**TiTaNbC3 (I4mm): the biaxial strain in the (001) plane needed for a target strain normal to the plane**

Target: a strain normal to the plane of 1.864 %, within 0.200 %, for TiTaNbC3 (I4mm). Setting varied: biaxial strain in the (001) plane. Method: CHGNet 0.3.0 in the chgnet package. Only the settings -1.6, -0.8, +0.8 and +1.6 % can be computed.

A first calculation at +0.8 % returns −0.764 %. It is known that a crystal that is stretched in a plane usually gets thinner across it. The value so far is too low, so the search continues with −1.6 %, which yields 1.791 %. This matches the target within the tolerance. The search ends here, after two runs.